We look for the share of Th replaced by La that brings the lattice parameter c of ThCdIr (P-62m) to 4.0730 Å, to within 0.0030 Å, with r2SCAN calculations run in the unnamed code. The available settings are 0, 33.3, 66.7 and 100 %, and no others.

At 100 %, the first result is 4.1478 Å. Since the first run, at an extreme setting, came out too high, the search can only move in one direction. 66.7 % is next and yields 4.0805 Å. The change helped but was not enough. At 0 %, further along, the result is 4.0556 Å. The linear estimate from the last two runs is about 47 %, so the next run is at 33.3 %, the closest available setting: 4.0718 Å. The result is close enough to 4.0730 Å, and the search ends here.

Below are the runs described above, in order of execution.

```
share replaced (%)   c (Å)
100                 4.1478
66.7                4.0805
0                   4.0556
33.3                4.0718
```